The question is which of 9 crystals of two elements has a minimum optical phonon frequency of 71 cm⁻¹, within 2 cm⁻¹. The minimum optical phonon frequency is calculated with LDA in CP2K 2026.2, for one candidate at a time.

The table below lists the bulk modulus of each candidate. These values come from earlier calculations.

```
candidate     structure  bulk modulus (GPa)
Sb2S3              R-3m                48.9
Cu2C       antifluorite               219.6
ZnO            wurtzite               157.9
YSn3         Cu3Au type                69.2
SnS2              Fd-3m                46.2
Ge3Pb              P3m1                57.0
InS                C2/m                41.1
MoS2           P6_3/mmc                69.9
Sb2Se3             R-3m                47.7
```

For crystals of two elements, a higher bulk modulus mostly goes with a higher minimum optical phonon frequency. The search uses this as a guide.

The first calculation is for ZnO. Its minimum optical phonon frequency is 87 cm⁻¹. The value is too high. So the search moves to a lower bulk modulus. The next candidate is YSn3 (69.2 GPa), which gives 72 cm⁻¹. The value is close enough to 71 cm⁻¹. This crystal is therefore the answer.